It is asked which of 10 crystals that contain lead has an elastic constant C11 of 96.5 GPa, within 5.0 GPa. The elastic constant C11 is calculated with PET-OMat-S in UPET 0.3.1 for one candidate at a time.

For each candidate, the volume per atom has already been calculated. The values are given below.

```json
[
  {"candidate": "FePb2TeSe2 (P3m1)", "volume per atom (Å³)": 26.9},
  {"candidate": "NdSn2Pb (P4/mmm)", "volume per atom (Å³)": 28.3},
  {"candidate": "Cu2Pb (I4/mmm)", "volume per atom (Å³)": 17.8},
  {"candidate": "Mn2PbSb (P-6m2)", "volume per atom (Å³)": 21.6},
  {"candidate": "Y2MnNiPb2 (P-4m2)", "volume per atom (Å³)": 23.4},
  {"candidate": "MnNiRhPb (F-43m)", "volume per atom (Å³)": 15.7},
  {"candidate": "Si2PbC3 (P6_3mc)", "volume per atom (Å³)": 13.0},
  {"candidate": "K4PbP2 (R-3m)", "volume per atom (Å³)": 39.2},
  {"candidate": "Ni2CuPb (P3m1)", "volume per atom (Å³)": 14.2},
  {"candidate": "MgPb2SeS2 (P-3m1)", "volume per atom (Å³)": 24.7}
]
```

The choice is guided by a trend seen in earlier results for crystals that contain lead: among them, a larger volume per atom mostly goes with a lower elastic constant C11.

The calculation is first performed for K4PbP2, yielding an elastic constant C11 of 25.8 GPa. Since the value falls short of the target, a candidate with a smaller volume per atom is chosen, namely NdSn2Pb (28.3 Å³). The calculation yields 60.8 GPa. A linear estimate from the last two results puts the target at a volume per atom of about 17.2 Å³. The closest remaining candidate is Cu2Pb (17.8 Å³), for which 97.6 GPa is obtained. Since this value lies within the tolerance, the crystal is identified as the one that was sought, three runs having been made in all.